Which of 8 crystals of space group C2 has a band gap of 2.07 eV, to within 0.06 eV? To answer this, the band gap is calculated candidate by candidate with PBE+D3, using CP2K. The table below gives, for each candidate, the mean nearest-neighbour distance obtained in earlier calculations.

| candidate | mean nearest-neighbour distance (Å) |
|---|---|
| Sb4S3O3 | 2.22 |
| SnSiO4 | 1.77 |
| Te2Se | 2.75 |
| P4S3O3 | 1.82 |
| Bi4S3O3 | 2.41 |
| SiGeAs2Cl2 | 2.18 |
| As4S3O3 | 1.99 |
| Mg2Cd2Te3Se | 2.70 |

For crystals of space group C2, earlier results indicate that a larger mean nearest-neighbour distance mostly comes with a smaller band gap, so the next candidate is picked accordingly. For SnSiO4, with which the search opens, the result is 2.52 eV. Since the result lies above the target, we turn to a crystal with a larger mean nearest-neighbour distance, namely P4S3O3 at 1.82 Å. It gives 2.03 eV. This crystal thus meets the target within the tolerance, which concludes the search after two runs.